The density of GaCuO2 (R-3m) as a function of strain along [0001] under uniaxial stress

For GaCuO2 (R-3m) I wanted the strain along [0001] under uniaxial stress at which the density reaches 6.335 g/cm³, within 0.005 g/cm³. I searched for it with LDA calculations in CP2K. The settings are limited to 0, +1.2, +2.4 and +3.6 %, so any run has to use one of them.

At 0 %, the first run gave 6.395 g/cm³. The current value is too high. Stretching a crystal usually lowers its density, so I chose +1.2 % as the next setting. It gave 6.368 g/cm³.

A straight line through the last two runs reaches the target at about +2.7 %. The nearest setting available is +2.4 %, and it gave 6.337 g/cm³. Since this lies within the tolerance, no further runs were needed. The search took three runs in total.